Finding a crystal with the wanted formation energy among crystals that contain aluminium

Which of these 13 crystals that contain aluminium reaches a formation energy of -0.820 eV/atom, within 0.100 eV/atom? We find out by running PBE in VASP on one candidate after another. For reference, these are the volumes per atom of the candidates from earlier calculations.

\begin{tabular}{lrr}
\hline
candidate & structure & volume per atom (Å³) \\
\hline
Zr3AlN & Cmcm & 17.57 \\
NbAlO4 & P-4m2 & 10.07 \\
AlGaIn4As6 & Cm & 27.53 \\
LuMn4Al7Fe & Imm2 & 14.59 \\
Sc2AlIn2N5 & R3m & 11.53 \\
SrTiAl2O6 & R32 & 10.41 \\
AlIn4Sb4As & Imm2 & 33.75 \\
Ho4Al16Ni3 & P4/mmm & 17.56 \\
Al2CoPt & P4/mmm & 13.23 \\
Y2AlAg5 & R-3m & 20.39 \\
MgAl10In & C2/m & 17.79 \\
Al3InSb4 & Pm & 31.65 \\
GdAlO3 & R-3c & 10.57 \\
\hline
\end{tabular}

Earlier results for crystals that contain aluminium show that those with a larger volume per atom mostly have a higher formation energy. We use this to guide the choice.

1. First up is SrTiAl2O6, with a formation energy of -2.802 eV/atom.
2. Below the target, so we choose Y2AlAg5, whose volume per atom of 20.39 Å³ is larger, and obtain -0.286 eV/atom.
3. A straight line through the last two results puts the target at a volume per atom of about 18.27 Å³. Of those left, MgAl10In comes nearest (17.79 Å³), and it gives 0.043 eV/atom.
4. The rule of thumb fails for MgAl10In, whose result moves away from the target. The volume per atom is not everything, so the search goes on. Since the result is above the target, we pick GdAlO3, with a smaller volume per atom of 10.57 Å³. Result: -3.274 eV/atom.
5. The last two results, joined by a straight line, suggest a volume per atom of about 15.91 Å³. Nearest among the rest is LuMn4Al7Fe with 14.59 Å³, and it comes out at -0.318 eV/atom.
6. By a linear estimate, the target should sit at a volume per atom near 13.91 Å³. So we try Al2CoPt, whose volume per atom of 13.23 Å³ is closest, and obtain -0.759 eV/atom.

This crystal meets the target, and we stop after six runs.